Here the question is which of 14 point defects in crystals that contain antimony gives a change in volume per atom of -1.606 %. A deviation of 0.100 % is allowed. The change in volume per atom is calculated candidate by candidate, using PBE in VASP. For each candidate, the distance to the site's neighbours has already been calculated. The values are collected below.

| candidate | crystal structure | defect | mean distance to neighbours (Å) |
|---|---|---|---|
| GaInSbP | Pmm2 | As-doped, cell of 32 atoms | 2.59 |
| SrCu2Sb2 | P4/nmm | 12.5% Au | 2.86 |
| In5Sb4As | R3m | 25% Te | 2.97 |
| AlIn2Sb3 | P3m1 | Ga-doped, cell of 24 atoms | 2.76 |
| Al2Ga4SbAs5 | P3m1 | Ge-doped, cell of 36 atoms | 2.46 |
| GaSb | wurtzite | Zn-doped, cell of 36 atoms | 2.65 |
| Li2AgSb | Cmcm | Te-doped, cell of 32 atoms | 3.05 |
| TaSbO5 | Pm | V-doped, cell of 28 atoms | 1.98 |
| In2SbAs | R3m | 12.5% Se | 2.84 |
| Ta3Sb | Pm-3n | Ge-doped, cell of 32 atoms | 2.91 |
| Al2SbAs | P3m1 | Sn-doped, cell of 36 atoms | 2.64 |
| BaPd2BiSb | Pmm2 | 25% Au | 2.85 |
| PdSbS | P2_13 | Ge-doped, cell of 24 atoms | 2.53 |
| Ga2InSb2P | P3m1 | Sn-doped, cell of 24 atoms | 2.67 |

For point defects in crystals that contain antimony, earlier results link two properties. When the distance to the site's neighbours is larger, the change in volume per atom is mostly larger. The search follows this trend.

1. Start with In5Sb4As with 25% Te. The calculation gives 3.858 %.
2. Too high. The next candidate needs a smaller distance to the site's neighbours. That is Ge-doped Al2Ga4SbAs5, at 2.46 Å. Its result is -0.164 %.
3. That is too high. So the next crystal should have a smaller distance to the site's neighbours. The choice is V-doped TaSbO5, with a distance to the site's neighbours of 1.98 Å. It gives -1.516 %.

The search ends here. This crystal is the one sought.